Among 10 crystals of space group Cmm2, I looked for a longitudinal speed of sound of 6.556 km/s to within 0.100 km/s, calculating one candidate at a time with PET-OMat-S in UPET 0.3.1.

Before choosing, it helps to look at the mean nearest-neighbour distance of the candidates, which earlier calculations have already supplied. The table below gathers them.

| candidate | mean nearest-neighbour distance (Å) |
|---|---|
| Mg3Zn3Cd2Te8 | 2.75 |
| TaW2Mo | 2.74 |
| Si5GeSn2 | 2.46 |
| Mg3Zn3Cd2Se8 | 2.55 |
| Co5Ir3 | 2.50 |
| NbMo | 2.75 |
| Si5GePb2 | 2.49 |
| Mg3Zn3Cd2S8 | 2.43 |
| Hf2NbFeO8 | 2.03 |
| Fe7CoB4 | 2.14 |

To pick the next candidate, I leaned on a pattern seen in earlier results for crystals of space group Cmm2: where the mean nearest-neighbour distance is larger, the longitudinal speed of sound is mostly lower.

I began with Si5GePb2 and got 4.339 km/s. Falling short of the target, I turned to a crystal with a smaller mean nearest-neighbour distance, Hf2NbFeO8 at 2.03 Å. It gives 6.625 km/s. That meets the target of 6.556 km/s, so this crystal is the one.